### Finding the pressure that gives YZrHf2 (P-6m2) a target mean nearest-neighbour distance

We look for the pressure at which YZrHf2 (P-6m2) has a mean nearest-neighbour distance of 3.1655 Å, within 0.0009 Å, using PET-MAD-S 1.6 calculations in UPET. Calculations are available only at the following settings: 0, 0.5, 1 and 1.5 GPa.

The first run, at 0 GPa, gives 3.1831 Å.

So far the result is too high. It is known that pressure usually brings the atoms closer together. The search therefore continues with 0.5 GPa and obtains 3.1770 Å.

A straight line through the last two runs reaches the target at about 1.44 GPa. The nearest available setting is 1.5 GPa, which gives 3.1652 Å.

The result is close enough to the target of 3.1655 Å, and the search stops here.